For Os2B3C (Pmn2_1), we look for the pressure that brings the mean nearest-neighbour distance to 1.870 Å, allowing a tolerance of 0.001 Å. Each run is a PBE calculation in VASP. For this question, results are available only for 0, 4, 8 and 12 GPa.

We start with 0 GPa and obtain 1.876 Å. We know that pressure usually brings the atoms closer together. With the current value too high, this points to 4 GPa as the next setting, and the run there gives 1.870 Å. Since this falls within the tolerance, the search ends after two runs.